Target for this series: a density of 4.82 g/cm³ for Si3Ge3N8 (R3), within 0.01 g/cm³, by adjusting the biaxial strain in the (0001) plane. Calculations are done with MACE-MPA-0+D3(BJ) in MACE 0.3.16. The accessible settings are limited to -3.6, -2.4, -1.2 and 0 %, and the answer is therefore confined to these values.

The series began at 0 %, with a result of 4.66 g/cm³. Given that stretching a crystal usually lowers its density, a value that is too low indicates on which side the next setting should lie. Accordingly, −1.2 % was chosen and gave 4.75 g/cm³. The last two results, joined by a straight line, indicate roughly −2.1 %. At −2.4 %, the closest setting, the result was 4.83 g/cm³. This result falls within the accepted tolerance around the target of 4.82 g/cm³. No further setting was tested.